**Finding the pressure that gives Al4SbAsP2 (Pmm2) a chosen lattice parameter c**

For Al4SbAsP2 (Pmm2), the lattice parameter c should reach 5.6563 Å, within 0.0070 Å. The task is to find the pressure at which this happens. Each run is a PET-OMat-S calculation in UPET 0.3.1. Runs are possible only at the following settings: 0, 1.5, 3 and 6 GPa.

I started at 0 GPa. This gives 5.7383 Å. So far the result is too high. Since pressure usually shortens the lattice parameters, the next setting should be 1.5 GPa. The run with 1.5 GPa gives 5.6964 Å. A linear estimate from the last two runs puts the target near 2.9 GPa. The closest setting I can use is 3 GPa. The result there is 5.6583 Å. The target of 5.6563 Å is met within the tolerance. The search took three runs.